Finding the strain along [100] under uniaxial stress that gives TiSiGe (Fdd2) the wanted density

At which strain along [100] under uniaxial stress does the density of TiSiGe (Fdd2) reach 5.522 g/cm³, within 0.006 g/cm³? I answer this question with r2SCAN calculations in VASP. The settings at which I am able to carry out runs are 0, +1, +2 and +3 %.

My first run is at +3 %. The result is 5.401 g/cm³. My result is too low at this point. Since stretching a crystal usually lowers its density, the next setting should be +2 %. It gives 5.441 g/cm³. A linear estimate based on the last two runs gives about 0.0 %. Since 0 % is the nearest setting available, I run it and find 5.521 g/cm³. This is within the tolerance, so the search ends here.